Which strain along [001] under uniaxial stress gives HfNb2MoC4 (C2/m) a transverse strain of −0.402 % within 0.040 %? Calculations with PBEsol in VASP 6.6.1 answer this. The accessible settings are limited to -1.5, -0.75, +0.75 and +1.5 %.

Starting from +0.75 % gives −0.192 %. The value so far is too high. Since a crystal that is stretched in one direction usually shrinks across it, the next run uses +1.5 %, which gives −0.387 %. The tolerance is met, and the search concludes.